# How the biaxial strain in the (001) plane must be set to reach the wanted mean nearest-neighbour distance in CsKH2F4 (I422)

Which biaxial strain in the (001) plane gives CsKH2F4 (I422) a mean nearest-neighbour distance of 1.5920 Å, within 0.0005 Å? Runs with r2SCAN in VASP 6.6.1 settle this. Only -1.5, -0.75, 0, +0.75 and +1.5 % may be used as settings for the runs.

Run 1 at 0 %: 1.5931 Å.
The value so far is too high. Since stretching a crystal usually moves its atoms apart, the next setting to try is −1.5 %, which gives 1.5879 Å.
The results at −1.5 % and 0 % bracket the target. At −0.75 %, between them, we obtain 1.5904 Å.
The target of 1.5920 Å falls between the results for −0.75 % and 0 %, which are adjacent settings, yet neither result is within the tolerance. We therefore report the closest, 0 %, at 1.5931 Å. Linear interpolation between the two places the target at roughly −0.31 %.